Problem: which of 9 films with (001) faces that contain germanium has an ionisation energy of 4.81 eV, to within 0.10 eV? We calculate the ionisation energy with PBEsol in VASP, one candidate at a time. Before the calculations, all structures were relaxed with a different method, PBE. Before starting, it helps to collect what earlier calculations tell us about the band gap of each candidate:

```
candidate,crystal structure,film,band gap (eV)
GeO2(001),P4_2/mnm,5.8 Å,2.16
GeTe(001),Pnma,6.4 Å,0.65
MgGeO3(001),C2/c,10.3 Å,2.02
SiGe4(001),C2/m,"16.5 Å, H-capped",0.76
Ge(001),P4_32_12,"3.6 Å, H-capped",2.67
SiGeO4(001),P2_1/c,7.0 Å,2.88
Si3Ge(001),P2/m,"20.3 Å, H-capped",0.48
SiGe(001),Pmma,"11.2 Å, H-capped",1.06
GeSnO4(001),P2_1/c,10.3 Å,1.03
```

Earlier results for films with (001) faces that contain germanium show that those with a larger band gap mostly have a higher ionisation energy. We use this to decide which candidate to try next.

The first calculation, for Si3Ge(001), gives 4.32 eV.

As the value falls short of the target, the next candidate is chosen with a larger band gap. This is SiGe4(001) (0.76 eV), which yields 4.56 eV.

A linear estimate from the last two points suggests a band gap near 1.05 eV. The closest remaining candidate is SiGe(001), at 1.06 eV, which gives 4.79 eV.

This is the crystal that meets the target of 4.81 eV, so the search is complete.